Search over strain along [001] under uniaxial stress for the mean nearest-neighbour distance of ScPt3 (Cu3Au type)

Calculations with PET-MAD-S 1.6 in UPET 0.3.1 were used to find the strain along [001] under uniaxial stress at which the mean nearest-neighbour distance of ScPt3 (Cu3Au type) came to 2.8025 Å, to within 0.0020 Å. Runs were available for 0, +1.5, +3 and +4.5 %, and only for these.

The first run, at 0 %, gave 2.8151 Å. The first run used a setting at one end of the range and gave a value that was too high. The search therefore moved to the only side left and tried +3 %, which gave 2.7892 Å. Taking a straight line through the previous two runs, the target lay at about +1.5 %. +1.5 % was the nearest setting available and gave 2.8016 Å. With this the target of 2.8025 Å was met within the tolerance, and the search stopped.